TiMoTe3S (P3m1): setting the volume per atom by changing the strain along [0001] under uniaxial stress

At which strain along [0001] under uniaxial stress does the volume per atom of TiMoTe3S (P3m1) reach 23.987 Å³, within 0.020 Å³? Calculations with rev-vdW-DF2 in VASP answer this. Only the values -2.25, -1.5, -0.75 and 0 % can be sampled in the calculations.

The first run, at 0 %, gives 24.282 Å³. The value so far is too high. We know that stretching a crystal usually gives it more volume. The next run therefore used -0.75 %. It gave 24.144 Å³.

A straight line through the last two runs reaches the target at about -1.60 %. The nearest available setting is -1.5 %, which gives 23.999 Å³. The result is within the tolerance, so the search stops. In total we made three runs.